Which share of Zn replaced by Mg gives Zn2SiGeN4 (P2_1) the wanted bulk modulus

This search looks for the share of Zn replaced by Mg that gives Zn2SiGeN4 (P2_1) a bulk modulus of 162 GPa, within 1 GPa. Each run is a calculation with PET-OMat-S in UPET 0.3.1. Runs were possible at a fixed set of values, namely 25, 50, 75 and 100 %.

At 100 %, the first calculation yields 156 GPa. The first result, from an end of the range, was too low. All remaining settings lie on one side of it. The next choice is 75 %. That run returns 162 GPa. The value falls within the tolerance. With two runs, the search is complete.